### Screening crystals of space group C2/m for a chosen longitudinal speed of sound

The task: among 11 crystals of space group C2/m, find one with a longitudinal speed of sound of 5.652 km/s, give or take 0.060 km/s. Each candidate is calculated separately with EAM, using LAMMPS. Each candidate's mean atomic mass is known in advance and listed here.

| candidate | mean atomic mass (u) |
|---|---|
| Fe3Pd | 68 |
| Ta4Co7Ni | 100 |
| Co3Ni3Pt2 | 93 |
| Mg2Ag5 | 84 |
| Mg | 24 |
| Fe7Co | 56 |
| Ni2Mo3 | 81 |
| Fe4Ni3 | 57 |
| Co5Pd2 | 73 |
| CoNi4 | 59 |
| Ni2PdPt | 105 |

For crystals of space group C2/m, earlier results show the mean atomic mass and the longitudinal speed of sound mostly moving in opposite directions, so a higher mean atomic mass suggests a lower longitudinal speed of sound. That guides our choice. The first candidate is Fe7Co. Its longitudinal speed of sound comes out as 5.902 km/s. That's above the target. Next is Fe3Pd, whose mean atomic mass is higher at 68 u, and it gives 4.742 km/s. Using a linear estimate through the last two points, we aim for a mean atomic mass of about 59 u. That leads us to CoNi4, with 59 u, and the result is 5.676 km/s. The result is close enough, so the search can stop here with this crystal.